Calculations at the PET-OMat-S level with UPET were used to find the share of V replaced by Mn for which the lattice parameter a of VFeCoSi (F-43m) equals 5.600 Å to within 0.003 Å. Runs can be performed only at the settings 0, 25, 50, 75 and 100 %, and no intermediate values are accessible.

A first run at 50 % gave 5.625 Å. As the result exceeded the target and one run does not indicate the direction, a second calculation was performed at 25 %, yielding 5.635 Å. A step in the opposite direction, to 100 %, was taken because the previous one had increased the deviation. This gave 5.599 Å. At 100 %, the value of 5.599 Å agrees with the target of 5.600 Å, so no further runs were needed beyond these three runs.